You wanted to know what thickness of a film with (110) faces brings the mean nearest-neighbour distance of MgHgTe2 (I-42d) to 2.7635 Å, give or take 0.0006 Å. I ran PET-OMAD-S calculations in UPET to find out. I should mention that I'm limited to 6.8, 9.1, 11.4 and 13.7 Å, and runs at any other setting aren't possible.

To begin with I did a run at 11.4 Å and got 2.7602 Å. That is below the target. To see which way the value moves, a second run was needed, and at 6.8 Å it gave 2.7519 Å. That step went the wrong way, so the next run was at 13.7 Å, on the other side. It gave 2.7633 Å. That falls within the tolerance, so no further runs were needed.